Goal: a volume per atom of 30.106 Å³ for In5As4P (I-4m2), within 0.060 Å³, by adjusting the biaxial strain in the (001) plane. All runs use PBE in VASP. The workflow only runs at a fixed set of settings, so I can choose among 0, +1.5, +3 and +4.5 % and no other values.

The run at +3 % comes first and gives 29.742 Å³. So far the result has been too low. Stretching a crystal usually gives it more volume, which is why I chose +4.5 % for the next run. The result was 30.082 Å³. The value is within the tolerance, which completes the search in two runs.